Using PBEsol in VASP, we calculate the ionisation energy of 12 films with (010) faces that contain nitrogen one by one until we find an ionisation energy of 4.0 eV within 0.1 eV.

Previous calculations have already given the mean nearest-neighbour distance of all candidates, summarised below.

```
candidate        crystal structure    film  mean nearest-neighbour distance (Å)
AlIn2N3(010)                  Imm2  15.2 Å                                 1.97
ScAl3N4(010)                    Cm   4.8 Å                                 1.85
Sc3Al2N5(010)                 Immm   4.4 Å                                 2.08
Si2GeN4(010)                P2_1/m   6.0 Å                                 1.69
SiGeN2O(010)                    Cm   4.5 Å                                 1.68
Sc3AlN4(010)                P2_1/m   4.6 Å                                 1.97
ZnGeN2(010)                 P2_1/c  12.7 Å                                 1.87
Al2In3As4N(010)                R3m   8.1 Å                                 2.38
Sc2AlN3(010)                  C2/c  13.9 Å                                 2.07
YSc2In2N5(010)                Immm   7.0 Å                                 2.27
Ti2N2O(010)                 Cmc2_1  12.0 Å                                 1.82
Ge2SiN4(010)                P2_1/m   4.5 Å                                 1.73
```

Among films with (010) faces that contain nitrogen, a larger mean nearest-neighbour distance has so far mostly gone with a lower ionisation energy. This guides the choice of the next candidate.

Starting with AlIn2N3(010), we find an ionisation energy of 5.2 eV.

The value exceeds the target. Next is YSc2In2N5(010), with a larger mean nearest-neighbour distance, namely 2.27 Å. The calculation gives 3.9 eV.

That makes it the crystal we set out to find.